We look for the biaxial strain in the (001) plane that brings the band gap of Si2GeN4 (P2_1/m) to 5.82 eV, to within 0.01 eV, calculating with PBE0@PBE in GPAW 26.7.0. Before these calculations, the structures were relaxed with a different method, PBEsol. The settings available for the runs were -3, -2, -1 and 0 %, and no others.

At −1 %, the first calculation gives 5.91 eV. That is too high, and one run does not tell us which way to go, so a second run follows at 0 %. It gives 5.82 eV. With this result inside the tolerance, we can stop the search.